Which of 10 crystals that contain germanium has a density of 5.4 g/cm³, within a tolerance of 0.3 g/cm³? To answer this, the density is computed for each candidate in turn with MACE-MPA-0 in MACE.

The mean atomic mass of each candidate is already known and is listed in the following table.

| candidate | structure | mean atomic mass (u) |
|---|---|---|
| ZnNi6Ge | P4/mmm | 61 |
| Li2GeC | P6_3/mmc | 25 |
| BeGeP2 | I-42d | 36 |
| Zn2SiGeAs4 | Pc | 66 |
| In2SiGeO7 | C2/m | 40 |
| NiPdSiGe | Pmm2 | 66 |
| Hf3CoPd2Ge3 | Amm2 | 114 |
| Lu3GeN3O2 | Fmm2 | 75 |
| VGe3 | Pm-3n | 67 |
| Ge4Se5S3 | C2 | 65 |

The choice of candidates rests on earlier findings for crystals that contain germanium, according to which their mean atomic masses and densities mostly increase together. The initial candidate, Lu3GeN3O2, gives a value of 10.4 g/cm³. This result is too high, so a crystal with a lower mean atomic mass is taken next: BeGeP2, whose mean atomic mass is 36 u. It gives 3.4 g/cm³. The last two results, taken along a straight line, suggest a mean atomic mass near 47 u. Among those not yet calculated, In2SiGeO7 comes closest at 40 u. Its result is 5.2 g/cm³. Accordingly, this is the crystal sought, and no further candidates need to be examined.